The question was which of 11 crystals that contain silicon had a minimum optical phonon frequency of 171.9 cm⁻¹, within 4.0 cm⁻¹. We calculated the minimum optical phonon frequency one candidate at a time, with PBEsol in GPAW 26.7.0. Each candidate had a bulk modulus from previous calculations. These values are listed below.

```json
[
  {"candidate": "SiGe", "structure": "P6_3/mmc", "bulk modulus (GPa)": 81.86},
  {"candidate": "ZrIrSi3", "structure": "I4mm", "bulk modulus (GPa)": 161.14},
  {"candidate": "Cr2WSi6", "structure": "C222", "bulk modulus (GPa)": 216.71},
  {"candidate": "Si3N4", "structure": "P6_3/m", "bulk modulus (GPa)": 242.74},
  {"candidate": "TaWSi2Ge2", "structure": "Cmmm", "bulk modulus (GPa)": 195.87},
  {"candidate": "CaMgSi", "structure": "P4/nmm", "bulk modulus (GPa)": 51.22},
  {"candidate": "WMoSi2Ge2", "structure": "P4/mmm", "bulk modulus (GPa)": 205.94},
  {"candidate": "VIrSi", "structure": "half-Heusler", "bulk modulus (GPa)": 217.72},
  {"candidate": "Si5Ge3", "structure": "P-43m", "bulk modulus (GPa)": 84.59},
  {"candidate": "Ti2ZnSi", "structure": "Pmmm", "bulk modulus (GPa)": 140.04},
  {"candidate": "Pd2SiGe", "structure": "P4/mmm", "bulk modulus (GPa)": 131.25}
]
```

Earlier results for crystals that contain silicon showed a pattern. Those with a higher bulk modulus mostly had a higher minimum optical phonon frequency. This guided the choice.

We started with Ti2ZnSi. It gave 138.2 cm⁻¹. Too low. The next candidate needed a higher bulk modulus. ZrIrSi3 had 161.14 GPa and gave 84.3 cm⁻¹. Against the rule of thumb, ZrIrSi3 took us further from the target. Clearly bulk modulus was not the only factor. The search continued. Since the result lies below the target, we turn to a crystal with a higher bulk modulus, namely Si3N4 at 242.74 GPa. It gives 171.6 cm⁻¹. This was the one. It met the target of 171.9 cm⁻¹, and the search ended after three runs.